**Picking a crystal by its effective hole mass from among crystals of space group P4mm that contain chlorine**

The task: find among 9 crystals of space group P4mm that contain chlorine one whose effective hole mass is 1.9 mₑ, within 0.1 mₑ. I worked through the candidates one at a time with PBEsol in GPAW. For each candidate, the band gap is known from earlier calculations. Here are the values.

| candidate | band gap (eV) |
|---|---|
| KInBrCl | 2.4 |
| Cs2LiInCl4 | 2.9 |
| Cs2LiAgCl4 | 2.5 |
| Cs2Sn2Br3Cl3 | 0.7 |
| RbInBrCl | 2.4 |
| Cs2KLiCl4 | 3.9 |
| Sr2H2BrCl | 3.7 |
| Cs2Pb2Br3Cl3 | 1.8 |
| Cs2Ge2Br3Cl3 | 0.5 |

In earlier results for crystals of space group P4mm that contain chlorine, a larger band gap is mostly paired with a larger effective hole mass. I used that pattern to decide which candidate to try.

The first candidate is Cs2Pb2Br3Cl3, and its effective hole mass comes out as 0.3 mₑ.

Falling short of the target, I turned to a crystal with a larger band gap, Sr2H2BrCl at 3.7 eV. It gives 0.8 mₑ.

The value is too low, so the next candidate has a larger band gap: Cs2KLiCl4, at 3.9 eV, giving 1.9 mₑ.

This is the crystal I was looking for, and the search ends after three runs.